### Target ionisation energy among films with (11-20) faces

The question is which of 15 films with (11-20) faces reaches an ionisation energy of 6.4 eV, within 0.1 eV. I compute the candidates one by one with PBEsol in SIESTA 5.4.2. Before these calculations, the structures were relaxed with PBE. Earlier calculations provide the band gap for each candidate, as follows.

| candidate | crystal structure | film | band gap (eV) |
|---|---|---|---|
| KSbO3(11-20) | R-3 | 11.0 Å | 2.2 |
| CsKPtBr3Cl3(11-20) | R3m | 7.5 Å | 1.7 |
| AlIn2Sb2As(11-20) | P3m1 | 4.5 Å | 1.4 |
| AuGe2SbTe5(11-20) | P3m1 | 8.6 Å | 0.3 |
| ZnSiN2(11-20) | P3m1 | 13.8 Å | 0.9 |
| Zn4CdSeS4(11-20) | R3m | 7.9 Å | 2.2 |
| GaAlP2(11-20) | P3m1 | 5.8 Å | 1.1 |
| YAl2InN4(11-20) | P3m1 | 5.1 Å | 0.8 |
| Al2In3As4P(11-20) | R3m | 4.2 Å | 1.8 |
| Rb2LiFeF6(11-20) | P-3m1 | 9.1 Å | 0.7 |
| AlGa2Sb3(11-20) | P3m1 | 8.8 Å | 0.8 |
| Ba2AgAuBi2(11-20) | P-6m2 | 10.0 Å | 0.4 |
| GaAlN2(11-20) | P3m1 | 4.8 Å | 1.5 |
| YAlO3(11-20) | R-3c | 10.6 Å | 4.0 |
| Mg4TeSe3(11-20) | R3m | 6.5 Å | 2.4 |

Earlier results for films with (11-20) faces show that those with a larger band gap mostly have a higher ionisation energy. I used this to choose among the candidates.

Starting with ZnSiN2(11-20), I obtain an ionisation energy of 5.0 eV.

To bring the value up, I pick Mg4TeSe3(11-20), with a larger band gap (2.4 eV), and get 5.6 eV.

That is too low, so I take a crystal with a larger band gap next: YAlO3(11-20), with 4.0 eV. It gives 6.4 eV.

This is the crystal I was looking for.